Which of 12 crystals that contain magnesium has a formation energy of -0.65 eV/atom, within 0.07 eV/atom? We answer this by calculating the formation energy of one candidate after another with MACE-MPA-0 in MACE.

Values of volume per atom for all candidates, known from earlier calculations, are collected in the table below.

```
candidate	structure	volume per atom (Å³)
Mg8Te3Se2S3	Pm	28.22
MgAlGa3CdSe8	R3m	23.52
MgPbSeC	R3m	23.80
Mg2ZnS3	P3m1	22.21
Mg2ZnCd2CuO6	Cm	13.60
Mg2Zn3CdO6	Cm	13.00
Mg2SnO3	P-3m1	11.66
Mg3ZnO4	Cm	11.39
Mg2Zn2SeS3	Amm2	22.59
MgZnPb6Se8	P2/m	27.40
Mg3Zn4CdO8	Pm	12.85
BaSrCaMgGe2O8	P3m1	14.05
```

Earlier results for crystals that contain magnesium show that those with a larger volume per atom mostly have a higher formation energy. This guides the choice of candidates. The first candidate is Mg2Zn3CdO6, with a calculated formation energy of -1.88 eV/atom. This is below the target, so a crystal with a larger volume per atom is next: Mg2ZnS3, with 22.21 Å³. It gives -1.21 eV/atom. The value is too low. We therefore turn to MgZnPb6Se8, whose volume per atom is larger at 27.40 Å³, and obtain -0.60 eV/atom. This matches the target of -0.65 eV/atom, so the search ends with this crystal.